We want the pressure at which Zr3WMo2N6 (P3m1) has a volume per atom of 11.03 Å³, to within 0.04 Å³, and we find it with PET-MAD-S 1.6 calculations in UPET. The choice is limited to the settings that can actually be calculated, namely 0, 5, 10, 15 and 20 GPa.

At 0 GPa, the first calculation comes out at 11.23 Å³. With the current value too high, we can use a simple physical fact. Pressure lowers the volume per atom. Following this, the search moves to 10 GPa and obtains 10.82 Å³. The last two runs, joined by a straight line, reach the target at roughly 4.9 GPa. So the next run is at 5 GPa, the nearest setting available, giving 11.02 Å³. This meets the target of 11.03 Å³ within the tolerance, so no further runs are needed. In all, the search took three runs.